# Searching crystals of space group P-1 for a target minimum direct gap

Question: which of 11 crystals of space group P-1 has a minimum direct gap of 1.158 eV, within 0.200 eV? The minimum direct gap is calculated one candidate at a time with PBEsol in VASP.

Earlier calculations give the mean nearest-neighbour distance of each candidate:

\begin{tabular}{lr}
\hline
candidate & mean nearest-neighbour distance (Å) \\
\hline
TaVCdO6 & 1.8377 \\
Al2SiO5 & 1.7253 \\
Ca2MgAs2H4O10 & 1.5579 \\
Sr2CrN3 & 2.0308 \\
HfTiSn2O8 & 2.0029 \\
Ca2MgP2H4O10 & 1.4852 \\
VCdBiO6 & 1.8952 \\
Ca2MgSb2H4O10 & 1.6352 \\
TiNbSbO6 & 1.8994 \\
AlCuPt2F12 & 1.8913 \\
Ca2MgBi2H4O10 & 1.6880 \\
\hline
\end{tabular}

Among crystals of space group P-1, a larger mean nearest-neighbour distance has mostly gone with a smaller minimum direct gap in earlier results. The search uses this to pick candidates.

Ca2MgAs2H4O10 is calculated first and gives 4.014 eV.

Too high. TaVCdO6, whose mean nearest-neighbour distance is 1.8377 Å, is larger in mean nearest-neighbour distance and gives 2.299 eV.

A linear estimate puts the target at a mean nearest-neighbour distance of about 2.0239 Å. Sr2CrN3 comes nearest with 2.0308 Å and yields 0.712 eV.

A straight line through the last two results puts the target at a mean nearest-neighbour distance of about 1.9765 Å. Nearest remaining: HfTiSn2O8 (2.0029 Å), which gives 2.030 eV.

The search ended without a match. Based on the results so far and the search rule, the wanted crystal should have a mean nearest-neighbour distance between 2.0029 Å and 2.0308 Å, but none of the untried candidates falls in that range. The closest result was that of Sr2CrN3, at 0.712 eV.